The aim was to find the strain along [010] under uniaxial stress at which Cd8Te5Se3 (Pm) attained a volume per atom of 32.495 Å³ within 0.030 Å³. Calculations were performed with MACE-MPA-0+D3(BJ) in MACE 0.3.16. Only the settings -3.6, -2.4, -1.2 and 0 % were available for the calculations.

A first calculation was performed at 0 % and yielded 32.660 Å³. The result was too high, so the next setting was taken on the side indicated by the relation that stretching a crystal usually gives it more volume. −1.2 % was then calculated, giving 32.548 Å³. The last step went in the right direction but not far enough, so the next run was made further on, at −3.6 %. It gave 32.280 Å³. Because the target lay between the results at −3.6 % and −1.2 %, the search continued at −2.4 %, which gave 32.421 Å³. The results for −2.4 % and −1.2 %, adjacent among the available settings, enclosed the target of 32.495 Å³, but both missed the tolerance. With 32.548 Å³, −1.2 % was the closer of the two. A linear estimate between them located the target near −1.7 %.

The runs were performed in the sequence given in the following table.

| strain (%) | volume per atom (Å³) |
|---|---|
| 0 | 32.660 |
| −1.2 | 32.548 |
| −3.6 | 32.280 |
| −2.4 | 32.421 |